At what share of S replaced by Se does the band gap of AgGaS2 (I-42d) come to 0.726 eV, within 0.030 eV? To answer this, we ran calculations with PBEsol in VASP at a sequence of settings. The calculations could only be carried out at 0, 25, 50, 75 and 100 %, so the answer has to be read from these settings.

At 0 %, the first calculation returned 0.954 eV. Since the first result was too high and had come from a setting at the edge of the range, every remaining candidate lay on a single side of it. The search moved to 50 %, and this run gave 0.637 eV. A straight line through the last two runs reaches the target at about 36 %. The nearest available setting is 25 %, and the run there gave 0.775 eV. The settings 25 % and 50 % are neighbours, and the target of 0.726 eV lies between their results, yet both miss it by more than the tolerance allows. The closest result came from 25 %, at 0.775 eV, and a linear interpolation suggests the target would be reached at about 34 %.

To close this part of the report, the table below sets out each run in the order in which it was made.

\begin{tabular}{lr}
\hline
share replaced (\%) & band gap (eV) \\
\hline
0 & 0.954 \\
50 & 0.637 \\
25 & 0.775 \\
\hline
\end{tabular}